Calculations with PBE in the unnamed plane-wave code locate the biaxial strain in the (10-10) plane that brings the volume per atom of TiCoO3 (R-3) to 10.717 Å³, within 0.030 Å³. The runs are restricted to -3, -1.5, 0, +1.5 and +3 %.

Initially, at +1.5 %, the value is 10.527 Å³.
It is known that stretching a crystal usually gives it more volume. As the value obtained so far is too low, +3 % is chosen next and yields 10.699 Å³.
This is within the tolerance of the target, and the search ends.